## The change in volume per atom of tantalum-doped crystals: a targeted search

Among 11 tantalum-doped crystals, we seek one whose change in volume per atom equals 0.354 % within 0.080 %. The change in volume per atom is computed with LDA in VASP 6.6.1, for a single candidate per run. Previous calculations provide the distance to the site's neighbours of all candidates, and we summarise them in the table that follows.

```
candidate  crystal structure                      defect  mean distance to neighbours (Å)
YAg2                  I4/mmm  Ta-doped, cell of 27 atoms                             2.88
LiNbO3                   R3c  Ta-doped, cell of 40 atoms                             1.98
Nb                       bcc  Ta-doped, cell of 32 atoms                             2.82
HfTiC2                  R-3m  Ta-doped, cell of 28 atoms                             2.19
SnO2                P4_2/mnm  Ta-doped, cell of 24 atoms                             2.00
WMo3N4                 P-3m1  Ta-doped, cell of 32 atoms                             2.20
Ti                    P6/mmm  Ta-doped, cell of 36 atoms                             2.81
ZrHf2Al                 Pmm2  Ta-doped, cell of 32 atoms                             3.00
Mg2TiGeO6                 R3  Ta-doped, cell of 40 atoms                             1.99
SrZrO3      cubic perovskite  Ta-doped, cell of 40 atoms                             1.99
WMoO6                   P4mm  Ta-doped, cell of 32 atoms                             1.96
```

The choice is guided by earlier results for tantalum-doped crystals. In those, crystals with a larger distance to the site's neighbours mostly show a smaller change in volume per atom.

The first candidate is Ta-doped Mg2TiGeO6. Its change in volume per atom comes out as 1.714 %. We are above the target and go to a larger distance to the site's neighbours: the calculation for Ta-doped Ti, with a distance to the site's neighbours of 2.81 Å, yields 0.340 %. The search is complete: this is the crystal we were after, found after two runs.